This entry finds the biaxial strain in the (100) plane at which the in-plane stress of GaInAsP (Pm) reaches 4.23 GPa, within 0.50 GPa. Calculations with r2SCAN in VASP 6.6.1 supply each value. Only the settings -3, -1.5, +1.5 and +3 % are available for this search.

Starting at -1.5 %, the calculation gives -2.46 GPa.

So far the result is too low, and more stretching needs more tensile stress. The next run therefore uses +3 % and yields 4.14 GPa.

This meets the target of 4.23 GPa within the tolerance, so no further run follows.